We want the biaxial strain in the (001) plane at which La2MgO4 (I4/mmm) has a volume per atom of 13.194 Å³, to within 0.020 Å³. The runs use PBEsol in Quantum ESPRESSO. The available settings are -0.8, 0, +0.8 and +1.6 %. There are no runs at any other setting.

The first run is at 0 % and gives 13.342 Å³.

The value so far is too high. Since stretching a crystal usually gives it more volume, the next setting to try is −0.8 %, on the side that this points to. It gives 13.204 Å³. This lies within the tolerance of the target, and the search is done.